Biaxial strain in the (001) plane as a control parameter for the volume per atom of Ba4SrZr5O15 (Cmmm)

For Ba4SrZr5O15 (Cmmm), the biaxial strain in the (001) plane is varied until the volume per atom comes within 0.030 Å³ of 14.991 Å³, with each setting calculated in the unnamed plane-wave code at the PBE level. Runs are restricted to the settings 0, +0.75, +1.5 and +2.25 %.

The initial setting is +0.75 %, for which the calculation gives 15.156 Å³. Because stretching a crystal usually gives it more volume and the current value is too high, 0 % is chosen for the next run. It yields 14.990 Å³. The target is thereby met within the tolerance, so no further runs are made.